Task: find the biaxial strain in the (001) plane at which the density of Si3Ge (C2) reaches 3.09 g/cm³, within 0.01 g/cm³. We answer this with PBEsol calculations in GPAW. Only the settings -4.5, -3, -1.5 and 0 % can be used for the runs.

The search starts at 0 %, with a result of 2.97 g/cm³. With -1.5 % we get 3.03 g/cm³. We chose this setting because the last value was too low and stretching a crystal usually lowers its density. A straight line through the last two runs reaches the target at about -3.0 %. The nearest available setting is -3 %. It gives 3.09 g/cm³. That meets the target of 3.09 g/cm³. No more runs are needed.